Adjustment of pressure to set the change in volume per atom of GeSn (zinc blende)

The pressure at which GeSn (zinc blende) has a change in volume per atom of −5.60 % (tolerance 0.30 %) is determined from a series of PET-OMat-S calculations with UPET. Calculations are available only at 1.5, 3, 4.5 and 6 GPa.

Run 1: 6 GPa, result −9.80 %. Run 1 was placed at a boundary setting and returned a value below the target. All remaining candidates lie on one side of it. The next run, at 4.5 GPa, returned −7.81 %. A straight line through the last two results puts the target near 2.8 GPa. At 3 GPa, the nearest setting available, the value is −5.56 %. The deviation from the target −5.60 % is within the tolerance, so the search stops here.